The task is to find, among 12 aluminium vacancies, a crystal whose defect formation energy is 5.357 eV, to within 0.300 eV. Each candidate is calculated in turn with SevenNet-0+D3(BJ) in SevenNet 0.13.0.

The following table shows the outward shift of the neighbours of the candidates, as found in earlier calculations.

<table>
<tr><th>candidate</th><th>crystal structure</th><th>defect</th><th>mean outward shift of neighbours (Å)</th></tr>
<tr><td>Al4C3</td><td>R-3m</td><td>Al vacancy (1-fold site), cell of 48 atoms</td><td>0.2</td></tr>
<tr><td>Al3Ga2As5</td><td>R3m</td><td>Al vacancy (site 2 of 3), cell of 29 atoms</td><td>−0.3</td></tr>
<tr><td>Al3NO3</td><td>R-3m</td><td>Al vacancy (next to 1 N and 3 O), cell of 27 atoms</td><td>0.1</td></tr>
<tr><td>Al6P5N</td><td>P31m</td><td>Al vacancy (site 1 of 3), cell of 35 atoms</td><td>0.3</td></tr>
<tr><td>Al2CdS4</td><td>I-4</td><td>Al vacancy (site 1 of 2), cell of 34 atoms</td><td>−0.5</td></tr>
<tr><td>Al2SbP</td><td>R3m</td><td>Al vacancy (next to 1 P and 3 Sb), cell of 27 atoms</td><td>−0.3</td></tr>
<tr><td>YScAl2In2N6</td><td>P3m1</td><td>Al vacancy (site 2 of 2), cell of 35 atoms</td><td>0.2</td></tr>
<tr><td>Al5InAs6</td><td>P3m1</td><td>Al vacancy (site 3 of 5), cell of 47 atoms</td><td>−0.3</td></tr>
<tr><td>AlInO3</td><td>R32</td><td>Al vacancy, cell of 39 atoms</td><td>0.2</td></tr>
<tr><td>ZnAl2S4</td><td>spinel</td><td>Al vacancy, cell of 27 atoms</td><td>0.0</td></tr>
<tr><td>Al2SbAs</td><td>P3m1</td><td>Al vacancy (next to 3 As and 1 Sb), cell of 35 atoms</td><td>−0.2</td></tr>
<tr><td>Al4GaInAs2P4</td><td>C2</td><td>Al vacancy (site 4 of 4), cell of 47 atoms</td><td>−0.3</td></tr>
</table>

Among aluminium vacancies, earlier results show a general pattern: where the outward shift of the neighbours is larger, the defect formation energy is mostly higher as well. This helps guide the search. We begin with the Al vacancy in Al2SbP. Its defect formation energy comes out as 0.941 eV. As the value falls short of the target, a crystal with a larger outward shift of the neighbours is chosen next. This is the Al vacancy in Al3NO3, at 0.1 Å, and the result is 9.821 eV. This is above the target. A smaller outward shift of the neighbours should help. The Al vacancy in Al2SbAs has an outward shift of the neighbours of −0.2 Å, and its result is 1.736 eV. Below the target: a larger outward shift of the neighbours is needed, and the Al vacancy in ZnAl2S4, at 0.0 Å, gives 5.603 eV. Since the result lies within the tolerance of the target, this is the crystal we were searching for.